The goal is a band gap of 1.088 eV, with a tolerance of 0.080 eV. We go through 12 crystals of space group I-42d one at a time and calculate the band gap with LAK in VASP 6.6.1. Before these calculations, we relax all crystal structures with r2SCAN.

The table below lists the known mean atomic mass for every candidate.

```
candidate	mean atomic mass (u)
Si2GeC	35
SiPbP2	74
Ti2GaPt2Sb	113
SiSnAs2	74
Ge2SiN4	33
CuInS2	61
GaInN2	53
InAgSe2	95
GaAgTe2	108
AgGaS2	60
CdPbAs2	117
KGaTe2	91
```

The search draws on earlier results for crystals of space group I-42d, which show that a higher mean atomic mass mostly comes with a smaller band gap.

A calculation on SiSnAs2 opens the search and returns 0.000 eV. To bring the result up toward the target, we choose a lower mean atomic mass: Si2GeC with 35 u, giving 1.056 eV. This crystal is the one the search looks for, so the search ends here.